Among 12 crystals of space group C2/m, one with an electronic permittivity of 4.236, within 0.040, is sought. Calculations use r2SCAN in the unnamed plane-wave code, for one candidate at a time.

The table below gives the band gap of every candidate. These values come from earlier calculations.

| candidate | band gap (eV) |
|---|---|
| Mg2GeSnO6 | 3.18 |
| MgTa2O6 | 5.02 |
| SrC2 | 2.78 |
| Mg2TiGeO6 | 2.68 |
| MgNb2O6 | 4.39 |
| Al2O3 | 5.55 |
| Si3GeO8 | 4.90 |
| Ta2ZnCd3N6 | 1.43 |
| NbGaO4 | 4.05 |
| MgV2O6 | 2.95 |
| Pb2SO5 | 3.61 |
| Ba2Cu2O3 | 2.17 |

Earlier work on crystals of space group C2/m shows a trend. A larger band gap mostly comes with a lower electronic permittivity. The next candidate is chosen with this in mind.

For Pb2SO5, the first candidate, the electronic permittivity is 3.807.

Since the result is too low, Mg2GeSnO6 comes next. Its band gap of 3.18 eV is smaller. The calculation gives 3.734.

The result for Mg2GeSnO6 moved away from the target. This goes against the rule of thumb. So the band gap is not all that counts. The search goes on. Since the result is too low, SrC2 comes next. Its band gap of 2.78 eV is smaller. The calculation gives 3.358.

This result goes the wrong way. By the rule of thumb, SrC2 should have come closer. Clearly the band gap is not the only factor. The search continues. Since the result is too low, Ba2Cu2O3 comes next. Its band gap of 2.17 eV is smaller. The calculation gives 4.208.

The crystal matches the target within the tolerance. The search ends.